Which of 12 crystals that contain scandium has an elastic constant C12 of 44 GPa, within 3 GPa? Candidates are calculated one after another with PET-OMat-S, run in UPET 0.3.1. Values of mean nearest-neighbour distance from earlier calculations are given for each candidate in the table below.

```
candidate    structure  mean nearest-neighbour distance (Å)
Sc3BBi           Pm-3m                                 2.54
Sc2AlInN4         P3m1                                 2.04
Sc3Al3Ga2Ni      P-62m                                 2.63
Sc4AlN5           I4/m                                 2.17
LiScCoH5        P4/nmm                                 1.72
YSc2N3           P-3m1                                 2.31
ScGe3B3            R3m                                 1.97
ScIn4SbAs5N       P3m1                                 2.56
Y2Sc2InN5         R-3m                                 2.34
Sc3SnB           Pm-3m                                 2.52
ScAl2GaN4          I-4                                 1.94
ScAlBi2O6           R3                                 2.04
```

Among crystals that contain scandium, a larger mean nearest-neighbour distance has mostly gone with a lower elastic constant C12 in earlier results. The choice is guided by this. First candidate: ScIn4SbAs5N. Result: 49 GPa. Since the last value exceeds the target, a candidate with a larger mean nearest-neighbour distance is chosen. Sc3Al3Ga2Ni (2.63 Å) gives 42 GPa. This crystal matches the target, so the search is stopped. Total: two runs.